We look for the biaxial strain in the (0001) plane that brings the Poisson's ratio of InAgO2 (R-3m) to 0.3803, with a tolerance of 0.0004, using PBEsol calculations in Quantum ESPRESSO. Calculations can only be run at the following settings: -0.5, 0, +0.5 and +1 %.

We start at 0 %, which gives 0.3835. The result is above the target. To find which way to go, we make a second run at −0.5 %, which gives 0.3863. A straight line through the last two runs reaches the target at about +0.57 %. The nearest available setting is +0.5 %, which gives 0.3806. As this falls within the tolerance, we stop the search, having made three runs in total.